# The in-plane stress of MoSe2 (P6_3/mmc) as the biaxial strain in the (0001) plane is varied

In this exercise we ask at which biaxial strain in the (0001) plane the in-plane stress of MoSe2 (P6_3/mmc) reaches 3.369 GPa, within 0.400 GPa. We answer the question with CHGNet 0.3.0+D3(BJ) calculations in the chgnet package. Only -2.4, -1.2, +1.2 and +2.4 % are available as settings for the runs, and any answer must be chosen from among them.

As a starting point we take +2.4 %, and the result is 4.054 GPa. Since the value is too high and more stretching needs more tensile stress, there is no need to test settings on the other side. The next run, at +1.2 %, produces 2.220 GPa. At this point the search stops without success: the settings +1.2 % and +2.4 % are adjacent, their results bracket the target of 3.369 GPa, and both lie outside the tolerance. The nearest result belongs to +2.4 % and is 4.054 GPa. A straight line through the two points crosses the target near +2.0 %.